We look for the pressure that brings the mean nearest-neighbour distance of NaMnPO4 (Pnma) to 1.729 Å, allowing a tolerance of 0.002 Å. The calculations use PBEsol in the unnamed plane-wave code. Since calculations could be done at 0, 3, 6, 9 and 12 GPa only, the question must be answered among these values.

At 0 GPa, the starting point, the result is 1.740 Å. With the value too high, the relevant fact is that pressure usually brings the atoms closer together. Accordingly the next run uses 6 GPa, giving 1.720 Å. A linear estimate based on the last two results gives about 3.3 GPa. The closest setting available is 3 GPa, and there the result is 1.729 Å. This is within the tolerance, so the search ends here.